# The band gap of HfO2 (P4_2/nmc) as a function of thickness of a film with (100) faces

The question is at which thickness of a film with (100) faces the band gap of HfO2 (P4_2/nmc) reaches 2.52 eV, within 0.06 eV. Calculations with PBEsol in VASP 6.6.1 answer it. Calculations are available only at 5.3, 8.9, 12.4 and 16 Å, so the answer must be chosen from these settings.

The first run, at 12.4 Å, gives 3.59 eV. With the value above the target and no slope available from one run, a second run is made at 8.9 Å, giving 3.27 eV. Moving on in the same direction to 5.3 Å gives 2.56 eV, since the previous step had not gone far enough. This meets the target: at 5.3 Å, the value is 2.56 eV, found after three runs.

A complete list of the runs, in the order they were made, appears in the table below.

\begin{tabular}{lr}
\hline
thickness (Å) & band gap (eV) \\
\hline
12.4 & 3.59 \\
8.9 & 3.27 \\
5.3 & 2.56 \\
\hline
\end{tabular}